Zn2Al5 (C2/m): adjusting biaxial strain in the (001) plane to reach a set volume per atom

We looked for the biaxial strain in the (001) plane at which Zn2Al5 (C2/m) has a volume per atom of 16.043 Å³, to within 0.040 Å³, using MACE-MPA-0 in MACE 0.3.16. The possible settings were -3, -1.5, 0, +1.5 and +3 %, and runs were restricted to these.

We started at 0 %, which gave 16.230 Å³. Because stretching a crystal usually gives it more volume and the last result was too high, the next setting followed directly: -1.5 %. Its run gave 16.037 Å³. With 16.037 Å³ at -1.5 %, the 16.043 Å³ target was reached in two runs.